For Mo3Sb2 (R-3m), find the pressure at which the mean nearest-neighbour distance comes to 2.7192 Å within 0.0020 Å. Each run is a calculation with revTPSS in VASP. Results can be obtained for 0, 3, 6 and 9 GPa, and for no other settings.

A first calculation at 0 GPa yields 2.7471 Å.

Next step: 6 GPa, chosen because the value is too high and pressure usually brings the atoms closer together. This run gives 2.7199 Å.

Since this lies within the tolerance of the target value, no further runs are needed.